This section determines the biaxial strain in the (001) plane at which the density of NbMo3SeS7 (Pm) reaches 4.95 g/cm³, within 0.02 g/cm³, using r2SCAN+D3(BJ) calculations in VASP. Calculations are available only at the settings -3, -1.5, 0, +1.5 and +3 %.

The first run, at 0 %, gives 5.13 g/cm³.

Physical reasoning fixes the next step. The present value is too high, and stretching a crystal usually lowers its density, so the search continues with +1.5 %, giving 5.00 g/cm³.

The value moved toward the target without reaching it, and the search continues further at +3 %, which gives 4.88 g/cm³.

No available setting meets the target within the tolerance. The target of 4.95 g/cm³ lies between the results for the neighbouring settings +1.5 % and +3 %, but neither result is close enough. The nearest is +1.5 %, with 5.00 g/cm³, and a linear interpolation between the two reaches the target at about +2.1 %.